AlNi (R-3m): volume per atom against biaxial strain in the (0001) plane

Runs with PET-MAD-S 1.6 in UPET 0.3.1 are used to find the biaxial strain in the (0001) plane at which AlNi (R-3m) reaches a volume per atom of 13.0 Å³. A deviation of up to 0.1 Å³ is accepted. The settings available for runs are 0, +1.5, +3 and +4.5 %, and no others.

At 0 %, the first run yields 12.2 Å³. The value so far is too low. We know that stretching a crystal usually gives it more volume. This points to +1.5 % as the next setting. It gives 12.5 Å³. A linear estimate from the last two runs points to about +4.0 %. We run at +4.5 %, the closest setting available. The result is 13.0 Å³. This is within the tolerance of the target, 13.0 Å³. The search ends here, after three runs.